### Tuning the electronic permittivity of Sc2InN3 (Immm) by biaxial strain in the (001) plane

The electronic permittivity of Sc2InN3 (Immm) is to reach 9.68, within 0.02, by a suitable choice of biaxial strain in the (001) plane. Calculations with PBEsol in VASP find it. Only the settings -2.4, -1.2, 0, +1.2 and +2.4 % can be used for runs.

A first run at 0 % yields 9.53. One run below the target fixes no direction, so a second is made at +1.2 %, giving 9.61.

Drawing a straight line through the last two points puts the target near +2.3 %. We run the nearest setting, +2.4 %, and get 9.73. No setting meets the tolerance. The target 9.68 lies between the results for the neighbours +1.2 % and +2.4 %, but neither is close enough. The nearer is +2.4 %, with 9.73, and a straight line between the two reaches 9.68 at about +1.9 %.

The table below collects each run in turn, from first to last.

```
strain (%),electronic relative permittivity
0,9.53
1.2,9.61
2.4,9.73
```